Which of 10 crystals of space group Cm has a band gap of 3.74 eV, within 0.20 eV? To find out, I calculated the band gap of the candidates one at a time with evGW0@r2SCAN in VASP. The crystal structures had been relaxed beforehand with r2SCAN. For all candidates the mean atomic mass was already available, as follows:

```
candidate    mean atomic mass (u)
Mg2AlGa3O8                     29
Al3SbAsP                       51
Zn5Te4Se                       92
Cu2HgSiSe3S                    78
AlIn2AsP2                      66
Mg2Al3GaO8                     23
GaAgHg2Se3S                   106
K2TaNbO6                       45
B2AsP                          32
AlInBAs3                       63
```

To choose the next candidate, I relied on earlier results for crystals of space group Cm: those with a higher mean atomic mass mostly show a smaller band gap.

The first candidate was GaAgHg2Se3S, for which the band gap came out as 0.47 eV. That is too low, so I took a crystal with a lower mean atomic mass next: AlInBAs3, with a mean atomic mass of 63 u. It gave 1.07 eV. To bring the value up, the next crystal needed a lower mean atomic mass. I took Mg2AlGa3O8, with 29 u, and the result was 5.70 eV. On a straight line through the two latest results, the target corresponds to a mean atomic mass of about 43 u. Among the remaining crystals, K2TaNbO6 is closest at 45 u. It gave 3.78 eV. This is the crystal I was looking for, so the search ends here.